**Search for a target ionisation energy among films that contain aluminium**

The search covers 11 films that contain aluminium, with the goal of an ionisation energy of 5.50 eV to within 0.03 eV. Candidates are calculated one by one with PBEsol as implemented in the unnamed code. Values of the band gap for the candidates are known from earlier calculations and are collected below.

| candidate | crystal structure | film | band gap (eV) |
|---|---|---|---|
| AlGaSbP(11-20) | R3m | 8.3 Å | 0.863 |
| AlN(10-10) | wurtzite | 8.1 Å | 2.587 |
| NaAlO2(11-20) | R-3m | 5.7 Å | 3.654 |
| ScZnAlO4(11-20) | R3m | 4.8 Å | 2.897 |
| AlGaAg2As2I2(100) | C2 | 12.3 Å | 0.929 |
| AlIn4As3P2(100) | I-4m2 | 8.4 Å | 1.095 |
| AlGa2Sb3(110) | C222_1 | 5.8 Å | 0.356 |
| AlP(11-20) | wurtzite | 17.4 Å | 1.726 |
| Al4As3P(10-10) | – | 14 Å, P at the surface | 1.509 |
| AlAgO2(10-10) | P6_3/mmc | 5.0 Å | 1.212 |
| Ga3AlN4(010) | Cm | 4.7 Å | 1.471 |

In earlier results for films that contain aluminium, those with a larger band gap mostly had a higher ionisation energy. The search relies on this trend when choosing candidates.

The first calculation is made for AlP(11-20) and yields 5.69 eV. Since the result is above the target, a crystal with a smaller band gap is chosen next. This is AlAgO2(10-10), whose band gap is 1.212 eV, and its result is 5.15 eV. A straight line through the last two results places the target at a band gap of about 1.545 eV. Of the remaining candidates, Al4As3P(10-10) comes nearest, with 1.509 eV, and it gives 5.51 eV. Since this result is within the tolerance of the target value, the search among the candidates is complete.